A target Young's modulus among crystals of two elements

The question is which of 13 crystals of two elements has a Young's modulus of 83.55 GPa. A tolerance of 6.00 GPa is allowed. Each candidate is calculated one at a time with SevenNet-0 in SevenNet. From earlier calculations we have the following volumes per atom.

| candidate | structure | volume per atom (Å³) |
|---|---|---|
| Pd2Pt3 | I4/mmm | 15.7 |
| AlP | wurtzite | 20.8 |
| TaW6 | C2/m | 16.4 |
| CdS | zinc blende | 26.2 |
| MnNi | P4/mmm | 12.4 |
| Ta3Au | Pm-3n | 18.1 |
| KCl | rock salt | 32.3 |
| CoRh | P-3m1 | 12.7 |
| SiSn | Imm2 | 27.3 |
| AlRu | CsCl type | 13.6 |
| YP | rock salt | 22.9 |
| GdCd2 | cubic Laves | 24.8 |
| WSi2 | I4/mmm | 13.7 |

The choice rests on earlier results for crystals of two elements. There, a larger volume per atom mostly comes with a lower Young's modulus.

First candidate: Ta3Au, with a Young's modulus of 114.57 GPa.

Too high. The next candidate needs a larger volume per atom. We take AlP, at 20.8 Å³. The result is 85.00 GPa.

This crystal is the one we were looking for. The search ends.